## ZnGaTlO4 (R3m): band gap against share of Ga replaced by Al

Task: find the share of Ga replaced by Al at which the band gap of ZnGaTlO4 (R3m) reaches 0.91 eV, within 0.02 eV. Calculations with RPBE+U in VASP 6.6.1. Structures relaxed beforehand with PBE. Runs are available only at 0, 33.3, 66.7 and 100 %.

Start at 0 %. Result: 0.64 eV. Result of the first run is below the target. That run already sat at the limit of the range, so the search can only move one way. 66.7 % gives 0.91 eV. The result is close enough to 0.91 eV. Search ends.